The lattice parameter c of LuMn4Al8 (I4/mmm) should come to 4.7862 Å, within 0.0040 Å. I search over the pressure, with r2SCAN in VASP 6.6.1. The available settings are 0, 2, 4 and 8 GPa, and nothing in between.

First run, at 0 GPa: 4.8585 Å.
The value so far is too high. Since pressure usually shortens the lattice parameters, I moved to 4 GPa, which gave 4.8192 Å.
The last two points, joined by a straight line, put the target near 7.4 GPa. Closest available: 8 GPa. It gives 4.7836 Å.
That meets the target of 4.7862 Å, and I end the search.